Tuning the Fermi velocity of IrRu (P-3m1) by biaxial strain in the (0001) plane

This section finds the biaxial strain in the (0001) plane at which the Fermi velocity of IrRu (P-3m1) comes to 4.926 ×10⁵ m/s, within 0.010 ×10⁵ m/s, using calculations with vdW-DF in SIESTA. Calculations are available only at -3, -2, -1 and 0 %.

The calculation at 0 %, the first in the series, gives 4.805 ×10⁵ m/s. At the first setting, which lies at the edge of the range, the value was too low. The search continues on the only side left, with -1 %, and the result is 4.861 ×10⁵ m/s.

On a straight line through the last two runs, the target falls at roughly -2.2 %. The next run is therefore at -2 %, which gives 4.924 ×10⁵ m/s. This meets the target of 4.926 ×10⁵ m/s within the tolerance, which ends the search.